## Thickness of a film with (001) faces needed for WMo (Imma) to reach a target mean nearest-neighbour distance

For WMo (Imma), the thickness of a film with (001) faces was sought at which the mean nearest-neighbour distance equalled 2.7176 Å to within 0.0010 Å. All runs used EAM in LAMMPS. Only the settings 4.4, 8.9, 13.3 and 17.8 Å were available for runs.

Run one was done at 4.4 Å and gave 2.6806 Å.

Since the first run was already at the limit of the range and gave too low a value, the remaining settings all lay in one direction. 13.3 Å was selected next. Result: 2.7172 Å.

This was within the tolerance, and the search ended after two runs.